**Determination of the biaxial strain in the (10-10) plane that sets the density of Zn2HgTe2Se (P3m1)**

For Zn2HgTe2Se (P3m1), the biaxial strain in the (10-10) plane is varied until the density equals 6.223 g/cm³ within 0.020 g/cm³. Each run uses PBEsol in the unnamed plane-wave code. Runs are possible only at the following settings: 0, +1.5, +3 and +4.5 %.

Starting point: 0 %, with a result of 6.548 g/cm³. The current value is too high. Since stretching a crystal usually lowers its density, the next run moves to +3 %, which gives 6.336 g/cm³. A straight line through the last two runs reaches the target at about +4.6 %. The nearest available setting is +4.5 %, which gives 6.232 g/cm³. With this result inside the tolerance of the target, the search is complete.

The table below lists all runs described above in the order in which they were carried out.

```json
[
  {"strain (%)": 0, "density (g/cm³)": 6.548},
  {"strain (%)": 3, "density (g/cm³)": 6.336},
  {"strain (%)": 4.5, "density (g/cm³)": 6.232}
]
```